# Target minimum direct gap of MoS2 (P6_3/mmc) via control of number of layers

This search determines the number of layers that brings the minimum direct gap of MoS2 (P6_3/mmc) to 1.81 eV, within 0.01 eV. Calculations use LDA and are performed in CP2K 2026.2. Runs are available only at the following settings: 1, 2, 3 and 5 layers.

The initial calculation at 5 layers yields 1.79 eV. Run 1 was made at an extreme setting, and its result was too low. The search therefore continues on one side only, with 2 layers. Result: 1.83 eV. The target lies between the results at 2 layers and 5 layers. The next run is at 3 layers, which lies between them, and gives 1.81 eV. The search is terminated: the tolerance is satisfied after three runs.